I looked among 9 crystals that contain beryllium for a band gap of 4.1 eV, within 0.1 eV. The band gap was calculated for one candidate after another, with PBEsol in VASP 6.6.1. Values of the mean nearest-neighbour distance from earlier calculations are available for all candidates. They are listed here.

| candidate | structure | mean nearest-neighbour distance (Å) |
|---|---|---|
| Be2Hg3Se4S | I-4m2 | 2.435 |
| BeAg2SiS4 | P1 | 2.188 |
| Zn3Be2SeS4 | R3m | 2.197 |
| La3BePS4 | P-43m | 2.448 |
| Zn3BeTe4 | R3m | 2.551 |
| HfBe7 | P-6m2 | 2.288 |
| BeSeO4 | I-4 | 1.634 |
| Li2BeSnS4 | I-4 | 2.222 |
| SrBe2N2 | I4/mcm | 1.858 |

I relied on a trend seen in earlier results for crystals that contain beryllium: where the mean nearest-neighbour distance is larger, the band gap mostly falls.

A first run for HfBe7 gives 0.0 eV. Too low, so I looked for a smaller mean nearest-neighbour distance and took BeSeO4 (1.634 Å). The result is 4.1 eV. This crystal is the one I was looking for.